Finding a crystal with a given density among crystals that contain germanium

Suppose we want a crystal with a density of 5.5 g/cm³, give or take 0.3 g/cm³, among 10 crystals that contain germanium. We calculate the density of the candidates one by one with r2SCAN, using GPAW 26.7.0.

Here are the candidates with their mean atomic mass, which is known in advance.

```
candidate  structure  mean atomic mass (u)
Si5Ge3          P3m1                    45
MgAl2GeC        P3m1                    33
ZrSiGe          F222                    64
Pt6Si2Ge         P-6                   144
SrAlGeH         P3m1                    47
TaWSi2Ge2         C2                    94
PtGeTeSe      P4/mmm                   119
NbCrGe          P3m1                    73
Si3Ge5Sn2       Imm2                    68
Ba2Ni5Ge4       C2/m                    78
```

Earlier results for crystals that contain germanium show that those with a higher mean atomic mass mostly have a higher density. We used this to guide our choice of candidates.

First we calculate PtGeTeSe, which gives 9.3 g/cm³. Since we are above the target, we look for a lower mean atomic mass. For Ba2Ni5Ge4 it is 78 u, and the result is 6.8 g/cm³. If the result changes linearly with the mean atomic mass through the last two points, the target lies at about 57 u. We therefore take ZrSiGe, whose mean atomic mass of 64 u is the closest left, and get 6.1 g/cm³. A linear estimate from the last two results points to a mean atomic mass of roughly 52 u. Among the crystals not yet calculated, SrAlGeH is nearest at 47 u, and we obtain 4.0 g/cm³. After four runs, the search ends without a match. The results so far and the rule that guided the search indicate that the crystal we want should have a mean atomic mass between 47 u and 64 u. None of the candidates left untried falls in that range, however. The closest result came from ZrSiGe, at 6.1 g/cm³.